Calculations with PBEsol in VASP are used to find the share of Sb replaced by P at which AlBSb2 (P-4m2) has a lattice parameter c of 5.675 Å. A deviation of up to 0.030 Å is accepted. Only 0, 25, 50, 75 and 100 % are possible as settings for the runs.

The search starts at 100 %. The result is 5.218 Å. The result of the first run, taken at an end of the available settings, is too low. This leaves the settings on one side only. With 50 %, the calculation gives 5.503 Å. A straight line through the last two points crosses the target at about 20 %. Of the available settings, 25 % is nearest. It gives 5.694 Å. That lies within the tolerance around the target of 5.675 Å. The search stops here.